Among 10 crystals that contain thallium, I looked for one with a maximum zone-centre phonon frequency without LO shift of 143 cm⁻¹, within 9 cm⁻¹. I calculated the maximum zone-centre phonon frequency without LO shift with r2SCAN in the unnamed plane-wave code, one candidate at a time. I already had the mean atomic mass of each candidate. The list follows.

```
candidate                  mean atomic mass (u)
ZnTlF3 (cubic perovskite)                    65
Tl4Bi3Sb (I4/mmm)                           196
TlPd5Se (P4/mmm)                            116
MgScTlAg (F-43m)                             95
ZnTlAsSe (R3m)                              106
Sc3Tl (Cu3Au type)                           85
TlAgTe (Pnma)                               147
Cr2Tl (I4/mmm)                              103
TlAgSe2 (I-42d)                             118
Tl2CuAuO2 (C2/m)                            117
```

Among crystals that contain thallium, the earlier calculations mostly pair a higher mean atomic mass with a lower maximum zone-centre phonon frequency without LO shift. I applied this rule only to crystals that contain thallium when choosing the next candidate. The first candidate was ZnTlF3. Its maximum zone-centre phonon frequency without LO shift came out as 359 cm⁻¹. The result was above the target, so the next run was TlPd5Se, with its higher mean atomic mass of 116 u. It gave 197 cm⁻¹. The last two results place the target at a mean atomic mass of about 133 u on a straight line. Nearest among the remaining crystals is TlAgTe (Pnma) (147 u), which gave 127 cm⁻¹. Since the result was too low, the next candidate needed a lower mean atomic mass. I chose TlAgSe2, with 118 u, and got 175 cm⁻¹. After four runs, I stopped the search without a match. Judging from the results so far and the rule that guided the search, the wanted crystal should have a mean atomic mass between 118 u and 147 u, but none of the untried candidates lies in that range. The closest result was that of TlAgTe (Pnma), at 127 cm⁻¹.